# A target formation energy among crystals that contain aluminium

Calculations with WC in SIESTA 5.4.2 search 14 crystals that contain aluminium for a formation energy of -1.8769 eV/atom, within 0.0700 eV/atom. One candidate is calculated at a time. The table lists the candidates with their known mean atomic mass.

| candidate | mean atomic mass (u) |
|---|---|
| LaScAl2O6 (Imm2) | 33.4 |
| NbMnAlCo (F-43m) | 58.4 |
| Al3Rh (P4/mmm) | 46.0 |
| Al3GaFe2 (C2) | 43.7 |
| Al2Ga3InAs2N4 (Cm) | 48.7 |
| Al2AgAsSe2 (I-4m2) | 65.8 |
| InAlN2 (R3m) | 42.5 |
| AlGaPN (Pmn2_1) | 35.4 |
| NaAlGe (P4/nmm) | 40.9 |
| AlNi2W (Heusler) | 82.1 |
| AlCuSn (Ima2) | 69.7 |
| ScAlN2 (C2/m) | 25.0 |
| AlCu2Mo (F-43m) | 62.5 |
| Al5W (P6_322) | 53.1 |

Earlier results for crystals that contain aluminium show that those with a higher mean atomic mass mostly have a higher formation energy. This trend guided the choice of candidates. The search starts with NaAlGe. The result is -0.2218 eV/atom. This lies above the target. A lower mean atomic mass is needed. ScAlN2 has 25.0 u and gives -1.8474 eV/atom. This is the crystal that was looked for. No further crystals were checked.